**A longitudinal speed of sound to order: picking from crystals of space group Cm**

Which of 12 crystals of space group Cm has a longitudinal speed of sound of 6.1 km/s, within 0.1 km/s? To find out, the longitudinal speed of sound is calculated with PET-MAD-S 1.6 in UPET, one candidate at a time. The table shows the mean nearest-neighbour distance for every candidate, taken from earlier calculations.

| candidate | mean nearest-neighbour distance (Å) |
|---|---|
| Mg10Al3Tl | 2.873 |
| TiCu4GeSe3S3 | 2.292 |
| Al2InAsP2 | 2.410 |
| Zn3Hg5Se4S4 | 2.498 |
| Ta3NbN5 | 2.103 |
| YSc4Al2InN8 | 2.011 |
| Mg2Zn2TeSe3 | 2.514 |
| PtGe4Te3Se2 | 2.704 |
| MgCdSn3Se5 | 2.808 |
| ZnHg2SeS2 | 2.435 |
| Rb2K2Se3S3 | 2.665 |
| AlGaIn4As6 | 2.557 |

Earlier results for crystals of space group Cm show that those with a larger mean nearest-neighbour distance mostly have a lower longitudinal speed of sound. This guides the choice of the next candidate. The first candidate is Al2InAsP2, with a longitudinal speed of sound of 5.7 km/s. That is too low, so the next candidate should have a smaller mean nearest-neighbour distance: Ta3NbN5, at 2.103 Å. It gives 6.1 km/s. This crystal meets the target, and the search stops here.